This section finds the biaxial strain in the (001) plane that gives SiO2 (rutile) a minimum direct gap of 5.059 eV, within 0.020 eV. All runs used RPBE as implemented in GPAW. All structures were first relaxed with PBEsol. Only -0.8, 0, +0.8 and +1.6 % are available as settings for the runs.

A first calculation at 0 % yields 5.184 eV. The value exceeds the target. A second run at −0.8 % gives 5.321 eV. From a straight line through the last two results, the target lies at about +0.73 %. At +0.8 %, the closest setting, the value is 5.056 eV. This lies within the tolerance, which ends the search after three runs.